The following question is considered: which of 15 crystals of space group C2/m has a mean nearest-neighbour distance of 2.57 Å, within 0.04 Å? The mean nearest-neighbour distance is obtained with rVV10 in the unnamed code, one candidate after another.

The mean atomic mass of each candidate is already known and is listed in the table below.

| candidate | mean atomic mass (u) |
|---|---|
| SbS2 | 61.96 |
| BiCl | 122.22 |
| ZrSn2Se2S4 | 68.31 |
| HfSn2Se2S4 | 78.01 |
| Bi4Sb2Te8S | 142.15 |
| RuC3Br2O3 | 38.32 |
| HfTiS4 | 59.10 |
| BiBr | 144.44 |
| Zr2MoSe6 | 83.58 |
| SbSe2 | 93.23 |
| MnI2 | 102.91 |
| AlSe | 52.98 |
| Ga2S5 | 42.82 |
| Ta2O5 | 63.13 |
| TiSn2Se2S4 | 63.50 |

The selection makes use of the observation, from earlier results for crystals of space group C2/m, that a higher mean atomic mass is mostly accompanied by a larger mean nearest-neighbour distance.

For the first candidate, Ta2O5, the calculation gives 1.93 Å. This result is too low, so a crystal with a higher mean atomic mass is taken next: BiCl, with a mean atomic mass of 122.22 u. It gives 2.88 Å. A linear estimate from the last two results puts the target at a mean atomic mass of about 102.94 u. The closest remaining candidate is MnI2 (102.91 u), for which 2.91 Å is obtained. The result for MnI2 moved away from the target, contrary to the rule of thumb, so the mean atomic mass evidently does not account for everything. The search is continued. A crystal with a lower mean atomic mass is needed because the last value is too high. The choice falls on HfSn2Se2S4 (mean atomic mass 78.01 u), which gives 2.64 Å. A straight line through the last two results places the target at a mean atomic mass of about 71.55 u. Of the candidates left, ZrSn2Se2S4 comes nearest, with 68.31 u, and it gives 2.65 Å. The calculation for ZrSn2Se2S4 leads away from the target, contrary to the rule of thumb. Other factors besides the mean atomic mass must be involved, and the search is resumed. Since the value exceeds the target, a candidate with a lower mean atomic mass is chosen, namely TiSn2Se2S4 (63.50 u). The calculation yields 2.57 Å. The result lies within the tolerance of the target, so this is the crystal that was looked for, and the search is concluded after six runs.